Sought is the thickness of a film with (010) faces that brings the electron affinity of AlGa2N3 (Imm2) to 3.83 eV, to within 0.01 eV, as calculated with PBE in Quantum ESPRESSO 7.5. At settings other than 4.8, 9.5, 14.3 and 19.1 Å, no runs are possible.

Run one is made at 4.8 Å and gives 4.08 eV.
At the outermost setting the value was already too high. The remaining settings therefore all lie on one side, and 14.3 Å comes next, giving 3.86 eV.
Right direction, too short a step: 19.1 Å is tried next and gives 3.83 eV.
Here the result meets the target of 3.83 eV within the tolerance, and the search is finished.

Below is a summary of all runs, kept in the order in which they were performed.

| thickness (Å) | electron affinity (eV) |
|---|---|
| 4.8 | 4.08 |
| 14.3 | 3.86 |
| 19.1 | 3.83 |